For AlRu (CsCl type), the aim was to find the isotropic strain at which the volume per atom came to 12.8 Å³, to within 0.1 Å³. This was done by calculations with PBE, using the unnamed code. Calculations could be performed at -2.5, -2, -1, -0.5, 0 and +2 %, and at these settings alone.

A first run was made at 0 %. It gave 13.6 Å³.
The current result was too high. As a stretched lattice has more volume per atom, the setting was moved to -2 %, where the value came out at 12.8 Å³.
With this value inside the tolerance, the search was complete after two runs.